**Finding the pressure at which VPt (Pmma) reaches a target lattice parameter c**

The lattice parameter c of VPt (Pmma) depends on the pressure. Using PET-OMAD-S in UPET, we search for the setting that brings it to 4.71 Å, within 0.01 Å. Each run must use one of the following settings: 0, 2.5, 5 and 10 GPa.

Starting at 0 GPa, the value comes out as 4.74 Å. Because the current value is too high and pressure usually shortens the lattice parameters, the setting is moved accordingly. The run at 2.5 GPa gives 4.73 Å. The value moved toward the target without reaching it. Continuing in the same direction, 10 GPa gives 4.68 Å. The last two runs suggest, by a linear estimate, a setting of about 5.5 GPa. The closest one available is 5 GPa, and it yields 4.71 Å. This result lies within the tolerance of the target, and the search ends here.